## Search over biaxial strain in the (111) plane for a target volume per atom of CdS (zinc blende)

At which biaxial strain in the (111) plane does the volume per atom of CdS (zinc blende) come to 26.002 Å³, within 0.050 Å³? Runs with MACE-MPA-0 in MACE 0.3.16 were made to find out. No runs were possible between or beyond the listed settings, which were -1, 0, +1 and +2 %.

The search began at 0 %, which gave 26.303 Å³.

The result up to this point was too high, and stretching a crystal usually gives it more volume. The search therefore went on with -1 %, which gave 26.003 Å³.

The result fell within the tolerance, and no further runs were needed.